### Selection by longitudinal speed of sound within a set of crystals of three elements

The aim was to find, among 14 crystals of three elements, a crystal whose longitudinal speed of sound equals 6.208 km/s to within 0.200 km/s. Each candidate was calculated in turn using HSE06 in the unnamed code. Earlier calculations provide the volume per atom of each candidate. These are collected in the following table.

| candidate | structure | volume per atom (Å³) |
|---|---|---|
| Ti2AlMo | P4/mmm | 15.973 |
| GaRh5P | P4/mmm | 13.746 |
| MgCdSe2 | P-4m2 | 27.640 |
| Ti2Co3Ir3 | R-3m | 12.797 |
| TaW2N3 | R32 | 10.240 |
| NbAl5Co4 | P4/mmm | 12.144 |
| VSnO4 | Cmmm | 10.812 |
| Zr3C2N | I4/mmm | 12.561 |
| SrPdGe3 | I4mm | 20.633 |
| Ti2VC3 | Immm | 9.488 |
| Nb2CoSi2 | Immm | 13.846 |
| NbAl10W | P312 | 15.604 |
| Ga2SiS | I-42d | 21.715 |
| LaZnSi | P6_3/mmc | 22.579 |

For crystals of three elements, previous calculations indicate that those with a larger volume per atom mostly have a lower longitudinal speed of sound, and the next candidate was chosen on this basis.

We began with SrPdGe3, for which the longitudinal speed of sound was calculated to be 4.170 km/s.

With the result below the target, the search moved to Nb2CoSi2, whose volume per atom is smaller at 13.846 Å³, and obtained 7.663 km/s.

A straight line through the last two results places the target at a volume per atom of about 16.673 Å³. Of the remaining candidates, Ti2AlMo (15.973 Å³) comes closest, and it gave 6.338 km/s.

The target is met by Ti2AlMo, with a value of 6.338 km/s, after three runs.